Finding the biaxial strain in the (001) plane at which Ni2AuSn (P4/mmm) has a given Fermi velocity

The task is to find the biaxial strain in the (001) plane at which Ni2AuSn (P4/mmm) has a Fermi velocity of 4.17 ×10⁵ m/s. A deviation of 0.04 ×10⁵ m/s is allowed. Each run is a calculation with r2SCAN, done in the unnamed plane-wave code. A calculation is possible at 0, +1.2, +2.4 and +3.6 %, but at no other setting.

We start at 0 %. The result is 4.06 ×10⁵ m/s. Step 2. The value from the first run is too low. That run used an end setting, so all remaining settings lie on one side of it. We take +1.2 % next. The result is 4.27 ×10⁵ m/s. The answer is that no available setting works. The target 4.17 ×10⁵ m/s lies between the results of the neighbours 0 % and +1.2 %, and both are outside the tolerance. The closest is +1.2 %, giving 4.27 ×10⁵ m/s. A straight line through the two results reaches the target near +0.6 %.